The task is to find which of 8 crystals of space group P2_1/m that contain sulfur has a band gap of 4.5 eV, within 0.2 eV. The band gap is calculated with HSE06 in VASP 6.6.1, one candidate at a time. Before these calculations were made, the structures were relaxed with PBEsol, a different method. What we know in advance is the mean atomic mass of each candidate, shown in the table below.

| candidate | mean atomic mass (u) |
|---|---|
| HfMoS3 | 74 |
| TiMoS3 | 48 |
| ZrHfS4 | 66 |
| KHS | 24 |
| Sn2SeS | 87 |
| NaHS | 19 |
| AgBi2S3Br | 100 |
| ZrTiS4 | 45 |

The choice is guided by what earlier results show for crystals of space group P2_1/m that contain sulfur: a higher mean atomic mass usually comes with a smaller band gap.

Starting with ZrTiS4, we find a band gap of 1.3 eV. Too low. Following the rule of thumb, we choose NaHS, whose mean atomic mass of 19 u is lower, and find 4.5 eV. With this, the crystal that matches the target of 4.5 eV has been found.